Calculations with LAK in VASP were used to find the biaxial strain in the (001) plane at which BeNi (CsCl type) attains a density of 6.24 g/cm³, within 0.01 g/cm³. The settings available for the runs are limited to -1.6, -0.8, 0, +0.8 and +1.6 %.

The search was begun at 0 %, where 6.30 g/cm³ was obtained.

Because stretching a crystal usually lowers its density, a value that is too high indicates on which side the next setting should lie. Accordingly, +1.6 % was tried, with a result of 6.21 g/cm³.

According to a straight line through the two latest results, the target lies at about +1.07 %. At +0.8 %, the nearest possible setting, 6.26 g/cm³ was obtained.

Between +0.8 % and +1.6 %, two neighbouring settings, the target of 6.24 g/cm³ is passed, but neither result lies within the tolerance. The nearer one belongs to +0.8 % and amounts to 6.26 g/cm³. On a straight line between the two, the target would be reached at about +1.12 %.